Matching a specified band gap among crystals that contain boron

Target: band gap of 2.04 eV, tolerance 0.20 eV. Candidates: 14 crystals that contain boron. Method: LAK. Program: VASP 6.6.1. Calculations are made one candidate at a time. The geometries are those obtained from an earlier relaxation with PBE.

Each candidate is listed with its mean atomic mass, which does not need to be calculated.

```
candidate           mean atomic mass (u)
SrCu2B2O6 (I4/mcm)                  30.2
KInBP2HO9 (P-1)                     24.8
AgBO2 (I-42d)                       37.7
Ti6Sn2B (P-62m)                     59.5
Ga2InBN4 (P3m1)                     40.1
CrMoB2 (I4_1md)                     42.4
IrBC (P6_3mc)                       71.7
AlB2N3 (Cm)                         15.1
Ga2BAs3 (P3m1)                      62.5
CoNiB2 (Pmn2_1)                     34.8
Ti3VB4 (Pm)                         29.7
LaB3O6 (C2)                         26.7
Ir2MoB4 (Immm)                      74.8
NaLiB2O4 (C2)                       14.4
```

Among crystals that contain boron, a higher mean atomic mass has mostly gone with a smaller band gap in earlier results. The next candidate is chosen on this basis.

Starting with NaLiB2O4, the calculation yields a band gap of 7.55 eV. Since the value exceeds the target, the search moves to a higher mean atomic mass. Ga2BAs3, at 62.5 u, gives 0.33 eV. To raise the result, CrMoB2 is chosen, whose mean atomic mass is lower (42.4 u). Its value is 0.00 eV. The value for CrMoB2 deviates from the trend expected from its mean atomic mass. Factors other than mean atomic mass evidently contribute. The search goes on. To raise the result, LaB3O6 is chosen, whose mean atomic mass is lower (26.7 u). Its value is 5.35 eV. Joining the last two results by a straight line gives a mean atomic mass of about 36.4 u for the target. The closest candidate left is AgBO2, at 37.7 u, which yields 1.92 eV. This crystal is the one sought, and the search ends.